Finding the biaxial strain in the (001) plane at which ErYV2O8 (I-4) reaches a chosen volume per atom

Calculations with PBEsol in VASP are used to find out which biaxial strain in the (001) plane brings the volume per atom of ErYV2O8 (I-4) to 11.75 Å³, to within 0.03 Å³. Calculations can only be carried out at the following settings: -1.5, 0, +1.5 and +3 %.

The value at 0 %, the first setting tried, is 11.56 Å³. At this stage the value is too low. Since stretching a crystal usually gives it more volume, the search moved to +3 %, and the calculation there gave 11.95 Å³. A linear estimate from the last two runs gives about +1.5 %. The next run is therefore made at +1.5 %, the nearest available setting, and gives 11.75 Å³. With this value inside the tolerance, the search is finished.